Which of the crystals of space group R3 that contain oxygen has the wanted band gap

We look for a crystal with a band gap of 0.9 eV, allowing 0.1 eV. There are 11 candidates, all crystals of space group R3 that contain oxygen. The calculations use PBE in VASP, one candidate at a time. The formation energy of every candidate is known from earlier calculations. Here they are.

| candidate | formation energy (eV/atom) |
|---|---|
| Na2ZrMoO6 | -2.41 |
| HfZn2GeO6 | -2.07 |
| CoNi3O6 | -0.87 |
| LuScAlInO6 | -2.84 |
| NaNb2HO6 | -2.18 |
| MgHfZnSiO6 | -2.62 |
| TiAl2BiO6 | -2.39 |
| AlFeBi2O6 | -1.63 |
| LaAl2GaO6 | -2.72 |
| ScAl2Ga2In3O12 | -2.19 |
| ScTiBi2O6 | -2.18 |

The rule for crystals of space group R3 that contain oxygen is simple. A higher formation energy mostly comes with a smaller band gap. So formation energy guides the search.

1. Start with ScAl2Ga2In3O12. The result is 2.5 eV.
2. This is too high, so we need a higher formation energy. AlFeBi2O6 has -1.63 eV/atom. Its result is 0.9 eV.

This is the crystal we were looking for.